At what strain along [100] under uniaxial stress does the mean nearest-neighbour distance of CaMgF4 (Cmmm) reach 2.096 Å, to within 0.002 Å? Calculations with MACE-MPA-0 in MACE answer the question. Any answer has to come from a short list, since runs are available at 0, +1.2, +2.4 and +3.6 % and nowhere in between.

A first calculation at +2.4 % comes out at 2.092 Å.

So far the value is too low. Since stretching a crystal usually moves its atoms apart, the next setting to try is +3.6 %, which gives 2.102 Å. The target of 2.096 Å falls in the gap between two neighbouring settings, +2.4 % and +3.6 %, and neither result is within the tolerance. The search therefore stops with +2.4 % as the closest, at 2.092 Å. Drawing a straight line between the two results suggests the target would be met at about +2.9 %.